The question is which of 13 films with (11-20) faces has an ionisation energy of 5.35 eV, within 0.08 eV. The ionisation energy is calculated with HSE06 in VASP 6.6.1, one candidate after the other. Structure relaxation was done with PBEsol prior to the calculations listed here. Below is the band gap for each candidate. These values come from earlier calculations.

\begin{tabular}{lrrr}
\hline
candidate & crystal structure & film & band gap (eV) \\
\hline
Ga3SbAs2(11-20) & P3m1 & 6.2 Å & 0.700 \\
Si3Ge(11-20) & P3m1 & 3.9 Å, H-capped & 3.731 \\
InN(11-20) & wurtzite & 10.6 Å & 1.125 \\
PbS(11-20) & NiAs type & 8.1 Å & 1.457 \\
Al2CS(11-20) & R3m & 6.9 Å & 1.913 \\
VGaC2(11-20) & P6\_3mc & 8.2 Å & 1.088 \\
MgZnO2(11-20) & P3m1 & 4.9 Å & 3.858 \\
AlIn2Sb2As(11-20) & P3m1 & 4.4 Å & 1.964 \\
YInTeSe(11-20) & R3m & 6.3 Å & 1.691 \\
Li2SnN2(11-20) & P-3m1 & 9.8 Å & 1.895 \\
AlAs(11-20) & wurtzite & 12.0 Å & 2.236 \\
YAlN2(11-20) & R-3m & 4.8 Å & 1.221 \\
Mg4SiGe(11-20) & R-3m & 4.5 Å & 0.900 \\
\hline
\end{tabular}

Among films with (11-20) faces, a larger band gap mostly goes with a higher ionisation energy. Earlier results show this, and the search uses it.

The first candidate is Ga3SbAs2(11-20). Its ionisation energy comes out as 5.25 eV. Below the target, so we move to a larger band gap. Mg4SiGe(11-20) has 0.900 eV and gives 3.97 eV. The result for Mg4SiGe(11-20) moved away from the target, against the rule of thumb. So band gap is not all that counts. The search goes on. As the value was too low, I moved to AlAs(11-20), whose band gap of 2.236 eV is larger. It gave 5.86 eV. The last two results give a linear estimate: a band gap of about 1.875 eV. Of the candidates left, Li2SnN2(11-20) is closest, at 1.895 eV. It gives 5.11 eV. A straight line through the last two results points to a band gap of about 2.004 eV. So AlIn2Sb2As(11-20), with 1.964 eV, is next. This gives 5.40 eV. This is the one that was looked for. The search stops after five runs.